The question here is at which strain along [0001] under uniaxial stress the effective hole mass of Ga2O3 (R-3c) reaches 1.34 mₑ, within 0.01 mₑ. I answered it with PBEsol calculations in Quantum ESPRESSO. Keep in mind that we can run it at -2, -1, 0, +1 and +2 %, and at no other setting.

The first run was at -2 %, with a result of 1.48 mₑ.

The first run was at one end of the available settings, and its result came out too high. That leaves only the settings on one side, so the next run used -1 %, which gives 1.42 mₑ.

A straight line through the last two runs reaches the target at about +0.3 %. The nearest setting available is 0 %, which gave 1.37 mₑ.

Drawing a straight line through the last two results puts the target at roughly +0.6 %. The closest setting I could use was +1 %, and it gave 1.33 mₑ.

That meets the target within the tolerance, so there was no need to go further. In all, the search used four runs.